Task: find the biaxial strain in the (0001) plane at which the volume per atom of Ti3CN2 (P-3m1) reaches 9.447 Å³, within 0.009 Å³. Calculations with LDA in VASP answer this. At 0, +0.5, +1 and +1.5 % a run is possible, and at no other setting.

A first calculation at 0 % returns 9.327 Å³. Current value: too low. It is known that stretching a crystal usually gives it more volume. Accordingly, +0.5 % comes next and gives 9.389 Å³. A straight line through the last two runs reaches the target near +0.97 %. The nearest available setting is +1 %, which gives 9.453 Å³. Close enough to 9.447 Å³. The search stops after three runs.